We sought to identify which of 14 crystals of space group Fm-3m that contain carbon has a density of 1.62 g/cm³, to within 0.10 g/cm³, by calculating the density of one candidate at a time with PBE in the unnamed code.

The candidates and their known mean atomic masses are listed in the table below.

| candidate | mean atomic mass (u) |
|---|---|
| Ba2MgAlC6N6 | 30.1 |
| MgGaTl2C6N6 | 41.2 |
| Mg2AlCoC6N6 | 18.2 |
| Cs2CaPtC6N6 | 41.1 |
| Cs2ScRuC6N6 | 35.5 |
| Y2WC6 | 48.2 |
| K2ZnCdC6N6 | 25.8 |
| YTl2OsC6N6 | 52.8 |
| Ga3C | 55.3 |
| Al7C | 25.1 |
| BaAlC3N3 | 30.3 |
| Rb2TiNiC6N6 | 27.1 |
| K2YZnC6N6 | 24.3 |
| Rb2AuPtC6N6 | 44.9 |

The selection relied on a trend seen in earlier results for crystals of space group Fm-3m that contain carbon, in which a higher mean atomic mass usually accompanies a higher density.

The initial candidate was K2ZnCdC6N6, whose density came out at 1.83 g/cm³. With the result above the target, the search moved to K2YZnC6N6, whose mean atomic mass is lower at 24.3 u, and obtained 1.71 g/cm³. As the value lies within the tolerance, this is the crystal sought, found after two runs.